Matching a desired minimum direct gap among crystals of space group Imm2 that contain arsenic

Calculations with PBE in CP2K, one candidate at a time, are used to find which of 12 crystals of space group Imm2 that contain arsenic has a minimum direct gap of 0.603 eV, allowing 0.050 eV. Before these calculations, the crystal structures had been relaxed with a different method, PBEsol.

Each candidate comes with a known mean atomic mass, collected in the table below.

<table>
<tr><th>candidate</th><th>mean atomic mass (u)</th></tr>
<tr><td>Al5As2P3</td><td>38</td></tr>
<tr><td>Al2In5As6P</td><td>79</td></tr>
<tr><td>Al2GaAsP2</td><td>43</td></tr>
<tr><td>AlB2AsP2</td><td>31</td></tr>
<tr><td>Ga5As2P3</td><td>59</td></tr>
<tr><td>Al2Ga3Sb4As</td><td>83</td></tr>
<tr><td>AlGa2In2As5</td><td>77</td></tr>
<tr><td>AlGa2AsP2</td><td>51</td></tr>
<tr><td>Al4GaAs5</td><td>55</td></tr>
<tr><td>In5As2P3</td><td>82</td></tr>
<tr><td>Ga2In3AsP4</td><td>68</td></tr>
<tr><td>AlGa4As5</td><td>68</td></tr>
</table>

For crystals of space group Imm2 that contain arsenic, previous calculations show that those with a higher mean atomic mass usually have a smaller minimum direct gap, and the search makes use of this trend.

The search starts with AlGa2In2As5, which gives 0.247 eV.

That is too low, so the next candidate should have a lower mean atomic mass: Ga2In3AsP4, with 68 u. It gives 0.560 eV.

The result sits close enough to the target to settle the matter, and the search ends with this crystal after two runs.